Among 13 crystals of space group Immm, the search looks for a formation energy of -0.66 eV/atom, allowing 0.08 eV/atom. Each candidate is calculated separately with PBEsol in SIESTA 5.4.2.

Earlier calculations give the mean nearest-neighbour distance of each candidate:

```
candidate   mean nearest-neighbour distance (Å)
V2NiSi6                                  2.3874
Sr2CuO3                                  2.1289
Y2Se3                                    2.8271
CdPb2TeSe2                               2.9719
LuTa2AlO8                                1.9603
HgPb2TeSe2                               2.9791
ZnPb2TeSe2                               2.8848
NiRu2Si6                                 2.3315
Al2Se3                                   2.5267
TaNb2N3                                  2.1746
NaLi5CdBr8                               2.7451
Mg3Cd2O5                                 2.1489
Pb3Se2S                                  3.0063
```

For crystals of space group Immm, earlier results link a larger mean nearest-neighbour distance to a higher formation energy in most cases. Candidates are chosen with this in mind. Run 1: Sr2CuO3, with a formation energy of -2.30 eV/atom. Too low. A crystal with a larger mean nearest-neighbour distance is chosen, Y2Se3 (2.8271 Å), and gives -1.96 eV/atom. Since the value is below the target, the search moves to a larger mean nearest-neighbour distance. Pb3Se2S, at 3.0063 Å, yields -0.63 eV/atom. With this result inside the tolerance, the crystal is identified and the search is complete after three runs.